We look for a maximum atomic spin moment of 3.161 μB, within 0.090 μB, among 10 crystals that contain palladium. The candidates are calculated one after the other with AM05, run in SIESTA. Before these calculations, each structure had been relaxed with PBEsol. For every candidate, the density of states near the Fermi level is already known from earlier calculations. Here they are.

| candidate | structure | DOS within 0.2 eV of the Fermi level (states/eV per atom) |
|---|---|---|
| AlFeCu3Pd3 | P-4m2 | 0.6 |
| FeCoPd | P3m1 | 1.2 |
| MnPd2Pt2Ru3 | Pmmm | 1.2 |
| Ni7Pd | Fm-3m | 1.7 |
| MnFeCo3Pd3 | P4mm | 1.0 |
| Co2PdPt | Pmmm | 1.2 |
| ZnCo3Ni3Pd | P4mm | 1.2 |
| Fe3CoNiPd | Amm2 | 0.9 |
| MnFePd6 | Fm-3m | 0.8 |
| Mn2PdPt | Pmmm | 0.5 |

In earlier results for crystals that contain palladium, crystals with a higher density of states near the Fermi level mostly show a smaller maximum atomic spin moment. The choice of candidate follows this trend.

We start the search with Ni7Pd and obtain 0.703 μB. The result falls short of the target. So we look for a lower density of states near the Fermi level and take Fe3CoNiPd, with 0.9 states/eV per atom. Its result is 2.716 μB. From the last two points, a straight line gives a density of states near the Fermi level of about 0.7 states/eV per atom for the target. We pick AlFeCu3Pd3, whose density of states near the Fermi level of 0.6 states/eV per atom is nearest, and obtain 3.081 μB. That is close enough to 3.161 μB, and the search ends with this crystal.